# Effective hole mass across a set of crystals of space group C2

This section looks for an effective hole mass of 0.34 mₑ, to within 0.08 mₑ, among 10 crystals of space group C2. The effective hole mass of each candidate is computed separately with r2SCAN in VASP.

The table below lists the band gap of each candidate from earlier calculations.

```json
[
  {"candidate": "Zn4Si3SnP8", "band gap (eV)": 1.57},
  {"candidate": "La3Y3Nb2O14", "band gap (eV)": 3.31},
  {"candidate": "MgCu2GeSe2S2", "band gap (eV)": 0.80},
  {"candidate": "B5As2P3", "band gap (eV)": 1.39},
  {"candidate": "Cs2AlGaS4", "band gap (eV)": 3.80},
  {"candidate": "Cd2Sn2AsP3", "band gap (eV)": 0.56},
  {"candidate": "CsRb3Ga4S8", "band gap (eV)": 3.63},
  {"candidate": "GaInCu2W4O16", "band gap (eV)": 0.85},
  {"candidate": "ScAlCdTe2S2", "band gap (eV)": 2.02},
  {"candidate": "Cd2HgTeSeS", "band gap (eV)": 0.41}
]
```

Among crystals of space group C2, a larger band gap has mostly gone with a larger effective hole mass in earlier results, and the search uses this as a guide.

Starting with Cs2AlGaS4, the result is 2.08 mₑ. The value is too high, so we turn to B5As2P3, whose band gap is smaller at 1.39 eV. Its result is 0.25 mₑ. A linear estimate from the last two results places the target near a band gap of 1.51 eV. The closest remaining candidate is Zn4Si3SnP8, at 1.57 eV, with 0.33 mₑ. This result lies within the tolerance, so this crystal is the one looked for.